Screening crystals that contain aluminium by elastic constant C33

The task is to find which of 11 crystals that contain aluminium has an elastic constant C33 of 365.61 GPa, within 8.00 GPa. The elastic constant C33 is calculated with PET-OMAD-S in UPET 0.3.1, one candidate at a time.

For each candidate, the volume per atom is already known from previous calculations, and the table below gathers them.

```
candidate   structure  volume per atom (Å³)
HfTaAlC         P-3m1                 15.16
AlIn2Sb3        I-4m2                 32.62
AlIn3Sb4        P-4m2                 33.11
Sc3Al2GaN6         R3                 12.42
Sc2AlGa2N5      I-4m2                 12.27
Al2CS            R-3m                 12.01
AlIn3As4         P3m1                 26.86
BaAl4          I4/mmm                 22.94
LuYAl6         P4/mmm                 18.50
Al3Cu3Ir2        P3m1                 14.14
Al5AsP4           I-4                 20.91
```

Within crystals that contain aluminium, earlier results show a larger volume per atom mostly paired with a lower elastic constant C33, and this is what guides the choice here.

The search starts with AlIn3As4. Its elastic constant C33 is 111.54 GPa. The value falls short, so we pick Al2CS, whose volume per atom is smaller at 12.01 Å³. It yields 362.90 GPa. The result meets the target of 365.61 GPa within the tolerance, and this crystal is the one sought.